For Ge (P6_3/mmc), the aim is to find the shear strain between [0001] and [1-100] at which the mean nearest-neighbour distance comes to 2.4316 Å, within 0.0006 Å, using LDA calculations in GPAW 26.7.0. Only the settings 0, +1.5, +3 and +4.5 % were available for the runs.

A first run is made at 0 % and gives 2.4335 Å.

A value that is too high at an end of the range leaves just one direction to go. So the search moves to +1.5 %. This run gives 2.4304 Å.

No setting reaches the target. The neighbouring settings 0 % and +1.5 % give results on either side of 2.4316 Å, but neither lies within the tolerance. The closer of the two is +1.5 %, with 2.4304 Å. A straight line between the two results reaches the target at about +0.9 %.